At which biaxial strain in the (110) plane does the strain normal to the plane of W3MoO12 (I4mm) come to -1.7 %, within 0.2 %? We answer this with PBEsol calculations in VASP. Runs are available at -2, -1, +1 and +2 % and at no other setting.

At -1 %, the first calculation yields 0.9 %. The value so far is too high. Since a crystal that is stretched in a plane usually gets thinner across it, the search moves to +2 %, which gives -1.6 %. With this the search reaches -1.7 % within the tolerance and stops.